Screening of films with (100) faces by ionisation energy

An ionisation energy of 6.85 eV, within 0.09 eV, is the target of this search among 9 films with (100) faces. For each candidate, the ionisation energy is obtained from a separate revPBE calculation in SIESTA. These calculations were performed on structures that had already been relaxed at the PBEsol level.

The band gap of each candidate, known from earlier calculations, is listed below.

\begin{tabular}{lrrr}
\hline
candidate & crystal structure & film & band gap (eV) \\
\hline
InHO2(100) & Pmn2\_1 & 8.2 Å & 1.6 \\
ZnBeGeSnP4(100) & I-4 & 8.1 Å & 0.8 \\
ZrO2(100) & P2\_1/c & 10.1 Å & 3.5 \\
HfO2(100) & P4\_2/nmc & 7.1 Å & 3.8 \\
Mg2SiSnN4(100) & I-4 & 11.8 Å & 0.2 \\
ZrTiO4(100) & C2/m & 10.1 Å & 2.0 \\
Pb4TeSe3(100) & C2/m & 21.4 Å & 0.7 \\
Mg2CdO3(100) & C2/m & 6.6 Å & 1.8 \\
Ga2O3(100) & C2/m & 6.0 Å & 2.4 \\
\hline
\end{tabular}

Among films with (100) faces, earlier results show that the ionisation energy is mostly higher where the band gap is larger. The candidates are chosen with this in mind.

A first calculation is made for Mg2SiSnN4(100), yielding 4.85 eV.

The last result falls short of the target. A candidate with a larger band gap is therefore calculated: Ga2O3(100) (2.4 eV), which yields 6.88 eV.

The search ends here, since this crystal reaches the target of 6.85 eV within the tolerance after two runs.